**A search among crystals of four elements for a target effective electron mass**

Among 15 crystals of four elements, one with an effective electron mass of 0.376 mₑ within 0.030 mₑ is sought. Candidates are calculated one after the other with PBE using GPAW. The minimum direct gap of each candidate is known from earlier calculations and is listed in the following table.

| candidate | minimum direct gap (eV) |
|---|---|
| ZrHfPb2O6 (Fm-3m) | 2.36 |
| Ca2LaTaO6 (I4/m) | 3.60 |
| Zn2Al3InO8 (Cm) | 2.12 |
| CaPbB4C4 (I422) | 1.14 |
| BaCd2AsP (P4mm) | 0.48 |
| BaCaHf2O6 (Imm2) | 4.10 |
| Zn4Te2SeS (P3m1) | 0.38 |
| Sr2TiPbO6 (P4/mmm) | 0.85 |
| RbKAu6S4 (Cm) | 1.42 |
| Ba3ZrTi2O9 (Pmm2) | 2.56 |
| SrMoGeO6 (P312) | 1.96 |
| KV2SbO8 (R-3) | 2.73 |
| Sr7CaHf8O24 (Pm-3m) | 3.75 |
| Li2TaNbO6 (R-3) | 2.68 |
| SiGe2Sn3O12 (P2) | 2.28 |

The choice of candidates draws on earlier results for crystals of four elements, which indicate that a larger minimum direct gap mostly goes together with a larger effective electron mass. The first candidate is Sr2TiPbO6, with an effective electron mass of 0.198 mₑ. This value is too low, so a crystal with a larger minimum direct gap is considered next: CaPbB4C4, whose minimum direct gap is 1.14 eV. It gives 0.291 mₑ. Linear estimation from the two latest results indicates a minimum direct gap of about 1.41 eV. Of those remaining, RbKAu6S4 (1.42 eV) is the nearest, and it gives 0.371 mₑ. With this result, the crystal sought has been found, the target of 0.376 mₑ having been met after three runs.